**Matching a wanted formation energy among crystals of space group F-43m**

The question is which of 12 crystals of space group F-43m has a formation energy of -0.439 eV/atom, within 0.100 eV/atom. The formation energy is calculated with AM05 in SIESTA 5.4.2, for one candidate at a time.

The mean atomic mass is already known for all candidates. It is given in the table below.

```
candidate	mean atomic mass (u)
BaMgHfTiO6	48.4
RbIO4	46.1
Al5CuS8	32.5
Cu8SeSO2	54.3
KCaZrTaO6	44.7
CdHgS2	94.3
Li2HgBi	105.9
BaSrNiMoO6	47.6
Zn2SeS	60.4
NaLiTi4O8	25.0
Al5AgS8	35.7
HfSiO4	45.1
```

Among crystals of space group F-43m, the mean atomic mass and the formation energy mostly rise together. So a higher mean atomic mass points to a higher formation energy. This guides the next choice.

Zn2SeS is the first candidate. Its formation energy is -0.698 eV/atom. This is too low. So the next candidate should have a higher mean atomic mass. It is CdHgS2, with a mean atomic mass of 94.3 u. It gives -0.531 eV/atom. That matches the target. No further crystal needs to be checked.